At which biaxial strain in the (001) plane does the mean nearest-neighbour distance of Sn2Pb4TeSeS4 (Amm2) come to 2.825 Å, within 0.001 Å? The search answers this with PBE calculations in the unnamed plane-wave code. Calculations are available only at -0.5, 0, +0.5 and +1 %.

Run 1 is at 0 % and gives 2.830 Å.

The result is too high. A single run cannot show the direction. The next run is at +1 %, and it gives 2.820 Å.

The last two runs define a straight line. It meets the target at about +0.50 %. The next run is at +0.5 %, the nearest available setting, and gives 2.825 Å.

This value is close enough to the target. The search is complete.